**Tuning the mean nearest-neighbour distance of BN (zinc blende) through the share of N replaced by As**

At which share of N replaced by As does the mean nearest-neighbour distance of BN (zinc blende) come to 1.79 Å, within 0.02 Å? This is determined here by calculations with rev-vdW-DF2, carried out in CP2K 2026.2. Only the settings 0, 25, 50, 75 and 100 % were available for the runs.

At 100 %, the first calculation gives a value of 2.08 Å. The opening run sat at one end of the available settings, and the value it produced was too high. The remaining candidates all lie on one side, so 50 % comes next. Its result is 1.79 Å. The value is close enough to the target, and the search ends after two runs.